**Finding the biaxial strain in the (001) plane that gives LiF (rock salt) a set volume per atom**

At which biaxial strain in the (001) plane does LiF (rock salt) reach a volume per atom of 8.310 Å³, within 0.008 Å³? r2SCAN calculations in GPAW 26.7.0 answer this. Runs can be made at -0.5, 0, +0.5 and +1 % only.

The first run, at -0.5 %, gives 8.137 Å³.

The value is too low. Since stretching a crystal usually gives it more volume, the next setting is 0 %, which gives 8.193 Å³.

A straight line through the last two runs reaches the target near +1.04 %. The nearest available setting, +1 %, gives 8.307 Å³.

The result is close enough to 8.310 Å³, so the search is complete after three runs.